The aim is to establish, by HSE03 calculations in VASP 6.6.1, the pressure at which the Fermi velocity of Sn (bcc) equals 16.268 ×10⁵ m/s to within 0.040 ×10⁵ m/s. Before these calculations, all structures had been relaxed using r2SCAN. Runs are limited to 0, 1.5, 3 and 4.5 GPa, and no intermediate settings are available.

At 4.5 GPa the result is 17.175 ×10⁵ m/s.

Because the first setting was at the edge of the range and its value was too high, the remaining settings all lie in one direction. 1.5 GPa follows and returns 16.628 ×10⁵ m/s.

On a linear estimate the target lies at roughly -0.5 GPa, so the next run was at 0 GPa. It gives 16.291 ×10⁵ m/s.

The value falls within tolerance, which concludes the search after three runs.